At which biaxial strain in the (001) plane does the in-plane stress of Mn4Te3Se (P4mm) reach -0.24 GPa, within 0.05 GPa? Calculations with rev-vdW-DF2 in VASP 6.6.1 answer this. Calculations are available only at the following settings: -1, -0.5, +0.5 and +1 %.

We start at +1 % and obtain 0.49 GPa. The value so far is too high. Since more stretching needs more tensile stress, the next run moves to -0.5 %, which gives -0.26 GPa. With this value inside the tolerance, no further runs are needed.